Target density of YScGaN3 (Imm2) and the corresponding pressure

A density of 5.837 g/cm³, within 0.010 g/cm³, was sought for YScGaN3 (Imm2) by varying the pressure. All runs were performed with PET-MAD-S 1.6+D3(BJ) in UPET 0.3.1. Calculations can be performed only at the following settings: 0, 2.5, 5, 7.5 and 10 GPa.

Initially, a value of 5.758 g/cm³ was obtained at 0 GPa. The result up to this point was too low. This, together with the fact that pressure raises the density, led to 2.5 GPa being calculated next, and 5.832 g/cm³ was obtained. With this, the target was reached to within the tolerance after two runs in total.